Which of the films that contain niobium has the density of states near the Fermi level we want

The question is which of 9 films that contain niobium has a density of states near the Fermi level of 0.58 states/eV per atom, within 0.01 states/eV per atom. I calculated the density of states near the Fermi level for one candidate at a time, with PBE in Quantum ESPRESSO. I looked up the mean nearest-neighbour distance for each candidate in earlier calculations. The table below lists them.

```
candidate        crystal structure    film  mean nearest-neighbour distance (Å)
NbMnP2(10-10)                P-3m1  11.5 Å                               2.3894
HfNbN2(11-20)                P-6m2   7.6 Å                               2.1284
NbAl2Ru3(10-10)              P-3m1  11.3 Å                               2.5880
Ta2NbRu3(110)               P4/mmm   4.3 Å                               2.5929
Nb3B2(100)                  P4/mbm   9.3 Å                               2.1658
ZrHfNbN3(100)               P2_1/m   5.6 Å                               2.0294
NbIrGe(010)                   Pnma   5.9 Å                               2.5170
Nb5CN4(001)                   I4/m   8.8 Å                               2.1595
Nb2MoCN2(11-20)              P-6m2   4.4 Å                               2.0877
```

The choice was guided by earlier results for films that contain niobium. In those, a larger mean nearest-neighbour distance mostly came with a higher density of states near the Fermi level.

The first candidate is ZrHfNbN3(100). Its density of states near the Fermi level comes out as 0.56 states/eV per atom.

The value is too low. Next came HfNbN2(11-20), with a larger mean nearest-neighbour distance of 2.1284 Å. That gives 0.58 states/eV per atom.

The answer is HfNbN2(11-20), at 0.58 states/eV per atom.